Finding the strain along [100] under uniaxial stress that gives TiTa2NbC4 (C2/m) a chosen volume per atom

Our task is to find the strain along [100] under uniaxial stress for which the volume per atom of TiTa2NbC4 (C2/m) comes to 11.005 Å³, allowing a deviation of 0.007 Å³. The calculations are done with PET-MAD-S 1.6 in UPET 0.3.1. Keep in mind that the search is limited to the settings -1, 0, +1 and +2 %, because runs can only be carried out at these.

At 0 %, the starting point, the calculation yields 10.905 Å³.

The result so far is too low. Since stretching a crystal usually gives it more volume, the next setting should lie on the side that corrects this, so we ran +1 %, which gave 10.953 Å³.

A linear estimate from the last two runs puts the target at roughly +2.1 %. The nearest setting available is +2 %, and the run there yields 11.001 Å³.

The value is within the tolerance, which completes the search after three runs.